This page records a search for the thickness of a film with (11-20) faces that brings the mean nearest-neighbour distance of AgAu (WC type) to 2.824 Å (tolerance 0.002 Å), using PBE as implemented in GPAW. Runs can be carried out at 5.9, 7.3, 8.8 and 10.2 Å and at no other settings.

At 5.9 Å, the initial calculation yields 2.803 Å. The value from the first run, taken at an end of the range, was too low. Since the search cannot go further in that direction, it proceeds to 8.8 Å, where the value is 2.828 Å.

Since the target falls between the values found at 5.9 Å and 8.8 Å, 7.3 Å is chosen next. The result is 2.824 Å. This value meets the target within the tolerance, and the search is therefore complete.